### Finding the strain along [1-100] under uniaxial stress that gives GaIn2Sb2As (P3m1) the wanted volume per atom

At what strain along [1-100] under uniaxial stress does GaIn2Sb2As (P3m1) reach a volume per atom of 31.98 Å³, within 0.03 Å³? To find out, I run calculations with PBE in VASP. Runs are possible only at the following settings: -1, 0, +1 and +2 %.

Starting at +1 %, the calculation gives 32.21 Å³. So far the result is too high. It is known that stretching a crystal usually gives it more volume. That points to −1 % as the next setting, and it gives 31.93 Å³.

With the target between the runs at −1 % and +1 %, the next one is at 0 %, giving 32.07 Å³. No setting reaches the target of 31.98 Å³ within the tolerance. The neighbouring settings −1 % and 0 % give results on either side of it, but neither is close enough. The closest is −1 %, with 31.93 Å³. A straight line between the two results reaches the target at about −0.6 %.